The question here is which strain along [0001] under uniaxial stress sets the volume per atom of MgHgO2 (R-3m) to 13.501 Å³, within 0.010 Å³, and we answer it with vdW-DF-C09 calculations in SIESTA. Only the settings -1.2, 0, +1.2 and +2.4 % are open to calculation.

Our first run uses 0 % and returns 13.425 Å³. The current result is too low. It is known that stretching a crystal usually gives it more volume. The search accordingly steps to +2.4 %, where the value becomes 13.576 Å³. Drawing a straight line through the last two results, we expect the target at about +1.2 %. The nearest setting, +1.2 %, yields 13.495 Å³. With this value inside the tolerance, no further run is needed.